Suppose we need a crystal with a volume per atom of 25.08 Å³, within 0.80 Å³, from a set of 12 crystals that contain lanthanum. Calculations with PBEsol in Quantum ESPRESSO are done for one candidate after another. For each candidate, the mean atomic mass is known in advance, as listed here.

| candidate | structure | mean atomic mass (u) |
|---|---|---|
| Ca2LaSiP | P4mm | 56 |
| LaCuAs2 | P4/nmm | 88 |
| La2TiNiO6 | P4/mmm | 48 |
| La2AlSi | Amm2 | 83 |
| La2HgSi2Pb | Imm2 | 124 |
| LaAlSi | I4_1md | 65 |
| Li2La2Ti3O10 | I4/mmm | 35 |
| La2AlRuO6 | R-3 | 50 |
| La2Sb | I4/mmm | 133 |
| La2ScS3 | Immm | 70 |
| La2SeO2 | P-3m1 | 78 |
| LaHfCoAu | Amm2 | 143 |

Earlier results for crystals that contain lanthanum show that those with a higher mean atomic mass mostly have a larger volume per atom. This guides the choice of the next candidate.

1. The first candidate is La2SeO2, and its volume per atom comes out as 20.16 Å³.
2. Being below the target, this points to a higher mean atomic mass, so we try LaCuAs2 at 88 u. It yields 20.17 Å³.
3. The result is too low. Following the rule of thumb, we pick La2HgSi2Pb, which has a higher mean atomic mass of 124 u, and obtain 25.22 Å³.

This is the crystal we wanted, and the search ended after three runs.